The aim is to find, among 10 crystals of three elements, one with a net spin moment per atom of 0.36 μB ± 0.04 μB. Candidates are calculated one by one with PBE in SIESTA. The following table gives the mean nearest-neighbour distance of every candidate. The values come from earlier calculations.

| candidate | structure | mean nearest-neighbour distance (Å) |
|---|---|---|
| TaVO4 | I-4m2 | 1.994 |
| CaVCl5 | C2/c | 2.425 |
| CsMn2B2 | I4/mmm | 2.383 |
| ZrCrN2 | P4/mmm | 2.207 |
| CrPdO2 | C2/m | 1.992 |
| Fe2CoPt | Cmmm | 2.620 |
| ZrVF6 | Fm-3m | 2.034 |
| ZrVCl6 | Fm-3m | 2.449 |
| Ti2MnFe | P4/mmm | 2.576 |
| Co2NiPt3 | P-3m1 | 2.591 |

Earlier results for crystals of three elements show that those with a larger mean nearest-neighbour distance mostly have a larger net spin moment per atom. This guides the choice.

A first calculation on CaVCl5 gives 0.29 μB. This is too low. A crystal with a larger mean nearest-neighbour distance is next: ZrVCl6, with 2.449 Å. It gives 0.38 μB. This crystal is the one that was looked for.